The task is to find, among 13 films with (100) faces, one with an electron affinity of 3.90 eV, give or take 0.10 eV. Each candidate is calculated in turn with PBEsol in ABINIT 10.8.3. The following table shows the band gap of each candidate. These values come from earlier calculations.

| candidate | crystal structure | film | band gap (eV) |
|---|---|---|---|
| Hg5TeSe2S2(100) | Imm2 | 4.3 Å | 0.9 |
| SiGeO4(100) | P2_1 | 4.4 Å | 4.2 |
| Sc2GeS4(100) | I-4m2 | 5.2 Å | 1.0 |
| BaCaH2Cl2(100) | – | 9 Å, Ca at the surface | 3.8 |
| Sc2O3(100) | C2/m | 17.2 Å | 3.5 |
| Li3ICl2(100) | I4/mmm | 7.8 Å | 3.2 |
| TeSe(100) | C2 | 22.3 Å | 0.2 |
| HfTiO4(100) | C2 | 4.9 Å | 3.9 |
| AlGa2P3(100) | Imm2 | 3.9 Å | 1.9 |
| Ga2O3(100) | C2/m | 11.9 Å | 2.2 |
| Si5C(100) | Imm2 | 3.5 Å | 0.8 |
| Ga5SbP4(100) | I-4m2 | 7.9 Å | 0.5 |
| AlGaO3(100) | C2/m | 11.8 Å | 3.2 |

The choice of candidates draws on a trend seen in films with (100) faces. There, a larger band gap mostly goes with a smaller electron affinity.

The first calculation is for Hg5TeSe2S2(100). It yields 4.29 eV.

That is too high, so the next candidate should have a larger band gap. The choice is Sc2GeS4(100), whose band gap is 1.0 eV. It gives 4.06 eV.

The result is too high. The next pick is AlGa2P3(100), with a larger band gap of 1.9 eV. It returns 3.84 eV.

This crystal is the one the search was looking for.